At which pressure does the lattice parameter a of Sr2CrFeSe6 (Fm-3m) reach 9.61 Å, within 0.02 Å? Calculations with MACE-MPA-0 in MACE answer this. Values are available at 0, 2, 4 and 8 GPa. Other settings have no entries.

First run: at 0 GPa, 9.87 Å. The current value is too high. The next setting is 2 GPa, because pressure usually shortens the lattice parameters. The result is 9.73 Å. By a straight line through the last two points, the target lies at about 3.7 GPa. Nearest setting: 4 GPa. Result: 9.60 Å. The result is within the tolerance, so no further run is needed.